**Reaching a target minimum direct gap in HfSe2 (CdI2 type) by varying the strain along [11-20] under uniaxial stress**

We want the strain along [11-20] under uniaxial stress at which HfSe2 (CdI2 type) has a minimum direct gap of 1.631 eV. A deviation of up to 0.008 eV is acceptable. The calculations use r2SCAN+D3(BJ) in VASP. Only the settings -1.5, -1, -0.5 and 0 % are open to us.

We begin at 0 %. The result is 1.789 eV.

The search starts at the edge of the range of settings. That first value is already too high. So every remaining candidate lies on one side. Next comes -0.5 %. The result is 1.739 eV.

The last two runs define a straight line. That line hits the target at roughly -1.58 %. The run at -1.5 %, the nearest setting, gives 1.632 eV.

The target was 1.631 eV. This result lies within the tolerance, so we stop after three runs.

The table lists every run described above, in the order in which it was made.

```
strain (%)  minimum direct gap (eV)
0                             1.789
-0.5                          1.739
-1.5                          1.632
```